### Mean nearest-neighbour distance of CaCeZr2O7 (Imma) as a function of biaxial strain in the (100) plane

The runs below seek the biaxial strain in the (100) plane at which CaCeZr2O7 (Imma) has a mean nearest-neighbour distance of 2.155 Å, within 0.002 Å. All of them were carried out with MACE-MPA-0 in MACE. Calculations in this data set can be run only at -1.5, 0, +1.5 and +3 %, and no intermediate settings are available.

A first calculation at +1.5 % returns 2.167 Å.
The value so far was too high, and since stretching a crystal usually moves its atoms apart, the search moved to -1.5 %, which gave 2.140 Å.
According to a linear estimate based on the last two runs, the target is reached at about +0.2 %. The nearest available setting is 0 %, where the result is 2.155 Å.
As this lies within the tolerance of the target, the search ended at this point.